Searching crystals of three elements for a target band gap

Which of 12 crystals of three elements has a band gap of 4.44 eV, to within 0.20 eV? Calculations with G0W0@PBE in VASP, one candidate at a time, answer this. For the structures, we used geometries relaxed with PBEsol. The mean atomic mass of all candidates is already available, as shown in the following table.

```
candidate         structure  mean atomic mass (u)
K3BrO                 Pm-3m                    43
CsMgF3     cubic perovskite                    43
Al3InO6                  R3                    29
ScGaO3                  R3m                    33
Na3SbSe4              I-43m                    63
MgZn2O3               I-4m2                    34
HfGeO4              P-42_1m                    53
Al3InAs4               Amm2                    62
ScBiO3             P6_3/mmc                    60
HfTiO4                 P6_3                    48
LaAlH6                 R-3m                    21
NaAlH4               I4_1/a                     9
```

The choice is guided by earlier results for crystals of three elements, in which candidates with a higher mean atomic mass mostly have a smaller band gap.

1. A first calculation, for Na3SbSe4, yields a band gap of 2.04 eV.
2. The value falls short of the target, which points to a lower mean atomic mass. The next candidate is HfTiO4, with 48 u, giving 6.33 eV.
3. The last two results, taken on a straight line, reach the target at a mean atomic mass of approximately 55 u. The candidate closest to this value is HfGeO4 (53 u), for which the result is 4.31 eV.

This crystal is the one sought, which ends the search after three runs.